**Finding the strain along [100] under uniaxial stress that gives SiO2 (rutile) the wanted transverse strain**

The goal is a transverse strain of 0.19 % for SiO2 (rutile), within 0.04 %. We vary the strain along [100] under uniaxial stress and calculate each setting with BKS in LAMMPS. The workflow accepts only -1.6, -0.8, +0.8 and +1.6 % as settings, so the answer has to come from this list.

Our first run uses +1.6 % and returns -0.39 %. With the value too low, we turn to +0.8 %, because a crystal that is stretched in one direction usually shrinks across it. This run gives -0.20 %.

A straight line through the last two points meets the target at roughly -0.84 %. At -0.8 %, the nearest setting, we get 0.21 %. The result falls within the tolerance, and we stop after three runs.